Minimum optical phonon frequency of PH20C20S12O4F6 (P-1) as a function of pressure

The aim is to find the pressure at which the minimum optical phonon frequency of PH20C20S12O4F6 (P-1) reaches 37.20 cm⁻¹, within 0.70 cm⁻¹. This is determined by calculations with rVV10 in the unnamed plane-wave code. The setting can take only the values 0, 1.5, 3 and 6 GPa, and no others are available for calculation.

At 0 GPa, the first run yields 36.00 cm⁻¹. The value from the first run was too low, and that run already used an extreme setting. So the search can only go one way. 1.5 GPa comes next and gives 39.39 cm⁻¹. No available setting met the tolerance. The target of 37.20 cm⁻¹ lies between the results for the neighbouring settings 0 GPa and 1.5 GPa, but neither falls within the tolerance. The closer of the two is 0 GPa, with 36.00 cm⁻¹. Linear interpolation between the two results places the target at about 0.5 GPa.